The question is at which biaxial strain in the (001) plane the volume per atom of TaWC2 (P4/mmm) reaches 10.76 Å³, within 0.03 Å³. We answer it with PBEsol calculations in VASP. The available runs are at -1.5, -0.75, 0, +0.75 and +1.5 % only.

The first calculation is at -0.75 %, and it gives 10.47 Å³.
So far the result is too low. The physics helps here: stretching a crystal usually gives it more volume. Following that, we run +0.75 % and obtain 10.74 Å³.
This is close enough to 10.76 Å³, within the tolerance. The search ends after two runs.